Adjusting pressure to reach a chosen mean nearest-neighbour distance in AlAsO3 (R3m)

Aim: find the pressure at which the mean nearest-neighbour distance of AlAsO3 (R3m) reaches 1.856 Å, within 0.001 Å. Calculations with PBE in GPAW 26.7.0 answer this. Calculations can be done at 0, 1.5, 3, 4.5 and 6 GPa and at no other setting.

Start at 0 GPa. The run gives 1.860 Å. Result so far: too high. From physics, pressure usually brings the atoms closer together. The search therefore continues with 3 GPa, which gives 1.851 Å.

A linear estimate from the last two runs gives about 1.3 GPa. The run is made at 1.5 GPa, the nearest setting. Result: 1.856 Å. The target 1.856 Å is met within the tolerance. The search ends here.